TaSiC2 (P3m1): adjusting the biaxial strain in the (0001) plane to set the density

To find the biaxial strain in the (0001) plane at which TaSiC2 (P3m1) has a density of 7.679 g/cm³ (within 0.010 g/cm³), I ran PBEsol calculations in GPAW 26.7.0. The set of possible settings is fixed: 0, +1, +2 and +3 %.

The first run is at +1 % and gives 7.856 g/cm³.

So far the value is too high. The next setting follows from the fact that stretching a crystal usually lowers its density, which points to +3 %. Its result is 7.681 g/cm³. This is close enough to 7.679 g/cm³, and the search ends after two runs.